Runs with revPBE+D3(BJ) in CP2K are used to find the share of Sn replaced by Ge at which SnO2 (I4_1/amd) has a density of 5.87 g/cm³, to within 0.02 g/cm³. Calculations are available only at the following settings: 0, 25, 50, 75 and 100 %.

At 100 %, the first run yields 5.38 g/cm³. The first run was made at a setting at one end of the range, and its value was too low, so only settings on one side remain. The next run therefore uses 50 %, which gives 5.66 g/cm³. The last step went the right way but not far enough, so the next run is at 25 %. It gives 5.78 g/cm³. On a straight line through the two latest runs, the target falls at about 6 %. At 0 %, the nearest setting, the value is 5.86 g/cm³. The result agrees with the target of 5.87 g/cm³ within the tolerance, so the search stops here.

All of the runs mentioned so far are collected below, in the sequence in which they were made.

```
share replaced (%)  density (g/cm³)
100                            5.38
50                             5.66
25                             5.78
0                              5.86
```